Lattice parameter c of NaAlO2 (R-3m) as a function of share of Na replaced by Ag, and where it meets the target

At what share of Na replaced by Ag does the lattice parameter c of NaAlO2 (R-3m) come to 17.6109 Å, within 0.0900 Å? The runs below, done with PBEsol in the unnamed code, answer this. Keep in mind that we can run it at 0, 33.3, 66.7 and 100 %, and at no other setting.

The first run was at 0 %, with a result of 15.9014 Å. The first run was at one end of the available settings, and its result came out too low. That leaves only the settings on one side, so the next run used 33.3 %, which gives 16.4674 Å. The direction was right, but the step was too small. The next run, at 100 %, gave 17.6135 Å. This result is close enough to 17.6109 Å, so no further runs are needed. The search took three runs in total.